**Determination of the biaxial strain in the (11-20) plane at which Al2O3 (R-3c) attains a specified density**

This record addresses the following question: at which biaxial strain in the (11-20) plane does the density of Al2O3 (R-3c) reach 3.86 g/cm³, within 0.01 g/cm³? The answer is determined by calculations with optB88-vdW in CP2K. Results exist for the settings -0.75, 0, +0.75 and +1.5 % only. Intermediate settings were not computed.

The first run, at 0 %, gives 3.90 g/cm³. As stretching a crystal usually lowers its density, and the value obtained so far was too high, the search continued with +0.75 %. The result was 3.86 g/cm³. With this result the target of 3.86 g/cm³ is met within the tolerance, and the search ends.